What we set out to find was the share of Hf replaced by Ge that brought the lattice parameter b of Hf3N2O3 (Cmcm) to 10.158 Å within 0.050 Å, using MACE-MPA-0+D3(BJ) calculations in MACE. Only the settings 0, 33.3, 50, 83.3 and 100 % are admissible for the calculations.

At 100 %, the starting point, the calculation gave 9.557 Å.

That first run, at the outermost setting, gave a value that was too low. Nothing lay past it, so we went the other way to 50 %, and the result was 10.124 Å. That was within the tolerance, so we stopped there.